Finding the biaxial strain in its plane that gives MnPS3 (single layer) a chosen band gap

The aim is to find the biaxial strain in its plane at which MnPS3 (single layer) has a band gap of 0.180 eV, to within 0.009 eV. Each trial setting is calculated with PBE using CP2K 2026.2. Runs are available at -0.75, 0, +0.75 and +1.5 % and at no other settings.

We begin at +0.75 % and obtain 0.306 eV. The result is too high, but a single run says nothing about which way to go. A second run at −0.75 % gives 0.182 eV. With this result inside the tolerance, we stop after two runs.